For BaCu2S2 (I4/mmm), we look for the strain along [110] under uniaxial stress that gives a volume per atom of 18.50 Å³ (within 0.01 Å³). Calculations with PBEsol in GPAW will tell us. We can only run the calculation at a fixed set of settings. These are -1.5, -0.75, 0, +0.75 and +1.5 %.

Our starting point is 0 %. There the value is 18.53 Å³. We are too high at the moment. Recall that stretching a crystal usually gives it more volume. This points us to -0.75 %, which gives 18.48 Å³. None of the settings gives a result within the tolerance. The target of 18.50 Å³ is bracketed by the neighbours -0.75 % and 0 %. Of these, -0.75 % comes closest, with 18.48 Å³. If we join the two results by a straight line, the target sits at about -0.45 %.